# The biaxial strain in the (001) plane at which AlGa2InO6 (Cm) reaches the wanted in-plane stress

In this part we want to find the biaxial strain in the (001) plane at which the in-plane stress of AlGa2InO6 (Cm) reaches 2.312 GPa, within 0.400 GPa. To answer this we ran calculations with MACE-MPA-0 in MACE. Only the settings -1.6, -0.8, +0.8 and +1.6 % were possible for the runs.

We started at −0.8 % and got −2.302 GPa. Our current value is too low. From physics we expect that more stretching needs more tensile stress. Following that, we chose +0.8 %, and it gave 2.219 GPa. That lies within the tolerance of the target, so no more runs are needed.